# Finding the pressure that gives SnPbBiP (R3m) a chosen lattice parameter c

At which pressure does SnPbBiP (R3m) reach a lattice parameter c of 19.2625 Å, within 0.0700 Å? We answer this with PBE calculations in VASP 6.6.1. Any run has to use one of 0, 1, 2, 3 and 4 GPa.

We start at 0 GPa and obtain 20.2638 Å. Next comes 2 GPa, chosen because pressure usually shortens the lattice parameters and the value so far is too high. This run gives 19.3071 Å. That is close enough to the target of 19.2625 Å, and the search stops here.